For PtSb2 (P-3m1), the thickness of a film with (10-10) faces is to be found at which the mean nearest-neighbour distance comes to 2.6187 Å, with a tolerance of 0.0020 Å. The runs are done with PET-OMAD-S in UPET 0.3.1. Runs may be carried out at 3.5, 6.9, 10.4 and 13.8 Å, and at no other settings.

First, 13.8 Å is tried. This gives 2.6358 Å. Too high a value was returned by the first run, made at an extreme setting. This left settings on a single side, of which 6.9 Å was taken next. It gave 2.6188 Å. The result lies close enough to the target, and no further runs are needed. In total, two runs were made.